The question is simple to state: what biaxial strain in its plane gives GeP (single layer) a band gap of 1.50 eV, to within 0.01 eV? Calculations with LDA in VASP 6.6.1 provide the answer. The crystal structures used here had already been relaxed with r2SCAN. For this question, I am limited to -1, -0.5, 0, +0.5 and +1 %.

A run at 0 % comes first, and it yields 1.56 eV. That is too high, and a single run does not tell me which way to go, so I make a second run at +1 %. It gives 1.45 eV.

A straight line through the last two runs reaches the target at about +0.55 %. The nearest setting available is +0.5 %, which gives 1.51 eV. This is within the tolerance, so the search ends here.